### The share of Ge replaced by Sn required for a prescribed lattice parameter b in SiGe3O8 (P2/m)

Using the unnamed code at the r2SCAN level, I search for the share of Ge replaced by Sn that brings the lattice parameter b of SiGe3O8 (P2/m) to 3.0403 Å, with a tolerance of 0.0200 Å. Calculations were feasible at 0, 33.3, 66.7 and 100 % and at no other setting.

At 100 %, the first calculation yields 3.0868 Å. My first result, obtained at one limit of the settings, exceeded the target. With only one direction left to explore, I ran 66.7 % next and obtained 2.9954 Å. Neither 66.7 % nor 100 % reaches 3.0403 Å within the tolerance, although these neighbouring settings enclose it. I therefore report 66.7 %, whose result of 2.9954 Å is the closest. From a linear interpolation between the two results, the target would be met at about 83 %.